### Selection among point defects in crystals that contain zinc of a crystal with a prescribed maximum gap near the Fermi level

It is asked which of 17 point defects in crystals that contain zinc has a maximum gap near the Fermi level of 0.781 eV, within 0.100 eV. The maximum gap near the Fermi level is calculated with PBEsol in VASP for one candidate at a time. Earlier calculations provide the distance to the site's neighbours for every candidate. These values are collected in the following table.

| candidate | crystal structure | defect | mean distance to neighbours (Å) |
|---|---|---|---|
| Mg2Zn3HgS6 | P3m1 | Li-doped, cell of 36 atoms | 2.4099 |
| Zn3CdO4 | Pm | Y-doped, cell of 32 atoms | 2.1305 |
| MgZn3Se2S2 | P3m1 | Cd-doped, cell of 32 atoms | 2.5789 |
| TiZnCdSe4 | I-4 | Hg-doped, −3% biaxial strain in the (001) plane, cell of 35 atoms | 2.6407 |
| Li2ZnGeO4 | Pc | 12.5% N | 1.9795 |
| ZnCdTe2 | P3m1 | Al-doped, cell of 32 atoms | 2.6682 |
| Zn2Cd2SeS3 | P3m1 | Al-doped, cell of 32 atoms | 2.3849 |
| Zn3CdSeS3 | P3m1 | Al-doped, +3% biaxial strain in the (0001) plane, cell of 32 atoms | 2.3432 |
| Zn2CdSe3 | P3m1 | In-doped, cell of 24 atoms | 2.6603 |
| Zn5CdS6 | R3m | 5% Al | 2.2969 |
| Mg5ZnO6 | C2/m | Al-doped, cell of 24 atoms | 1.9990 |
| MgZnO2 | P3m1 | Ag-doped, +3% biaxial strain in the (0001) plane, cell of 36 atoms | 2.1981 |
| NbZn2BiN4 | Pm | Pb-doped, −0.75% biaxial strain in the (010) plane, cell of 32 atoms | 2.4153 |
| CdZnS2 | Cmc2_1 | 25% Sb, −2% biaxial strain in the (10-10) plane | 2.7463 |
| MgZn4SeS4 | R3m | P-doped, cell of 30 atoms | 2.3529 |
| ZnWO4 | P2/c | In-doped, cell of 24 atoms | 2.1615 |
| Zn5SeS4 | Cm | Au-doped, cell of 30 atoms | 2.4381 |

The choice is guided by a trend seen in earlier results for point defects in crystals that contain zinc: among them, a larger distance to the site's neighbours mostly goes with a smaller maximum gap near the Fermi level.

The first candidate is Al-doped Mg5ZnO6, for which a maximum gap near the Fermi level of 3.209 eV is obtained. This result is too high, so a crystal with a larger distance to the site's neighbours is taken next: Al-doped ZnCdTe2, with a distance to the site's neighbours of 2.6682 Å. It gives 0.777 eV. With 0.777 eV, Al-doped ZnCdTe2 meets the target of 0.781 eV, after two runs.